## Minimum direct gap of HfWO5 (Pmm2) as a function of biaxial strain in the (001) plane

At which biaxial strain in the (001) plane does the minimum direct gap of HfWO5 (Pmm2) come to 0.482 eV, within 0.020 eV? Runs with r2SCAN in VASP 6.6.1 were made to find out. Only the settings -1, 0, +1 and +2 % were available for the runs.

The first run, at 0 %, gave 0.437 eV. The result fell short of the target, but a single run gave no direction. A second run at +1 % gave 0.529 eV. The search ended without a match. The settings 0 % and +1 % are neighbours, and their results bracketed 0.482 eV, yet both fell outside the tolerance. The nearest was 0 %, at 0.437 eV. Linear interpolation between them placed the target at about +0.5 %.